Search for a target basal-plane lattice thermal conductivity at 300 K among crystals of space group R3m

I look among 9 crystals of space group R3m for one with a basal-plane lattice thermal conductivity at 300 K of 35.0 W/(m K), to within 5.0 W/(m K). Each candidate is calculated in turn with PET-OMAD-S+D3(BJ) in UPET 0.3.1.

Known mean atomic mass of each candidate:

| candidate | mean atomic mass (u) |
|---|---|
| Ga3AlN4 | 36.5 |
| Ga3AlAs4 | 67.0 |
| AlGa3P4 | 45.0 |
| Cd5Te2Se2S | 100.7 |
| AlInO3 | 38.0 |
| Y2ScGaN4 | 43.6 |
| GeSiC2 | 31.2 |
| AlGaIn2P4 | 56.3 |
| AlGaIn2N4 | 47.8 |

For crystals of space group R3m, earlier results suggest that the basal-plane lattice thermal conductivity at 300 K is mostly lower where the mean atomic mass is higher. I pick candidates on that basis.

The first crystal I calculate is Cd5Te2Se2S, with a basal-plane lattice thermal conductivity at 300 K of 2.6 W/(m K). Too low, so next a crystal with a lower mean atomic mass: Ga3AlAs4, at 67.0 u. It gives 29.6 W/(m K). The linear estimate from the last two results is a mean atomic mass of roughly 60.3 u. The closest remaining candidate is AlGaIn2P4, at 56.3 u. Result: 32.5 W/(m K). That is the one. I stop here.